For Cd (hcp), the pressure is sought at which its change in volume per atom comes to −4.217 %, within 0.200 %, by means of PBEsol calculations performed with VASP. Calculations are available only at 1, 2, 3 and 4 GPa, so the answer can be given only in terms of these settings.

Starting at 2 GPa, the first run returns −2.922 %.

This value is above the target, and to find out which way to proceed a second run is made at 3 GPa, which gives −4.200 %. No further calculation is required, as this result already lies within the tolerance.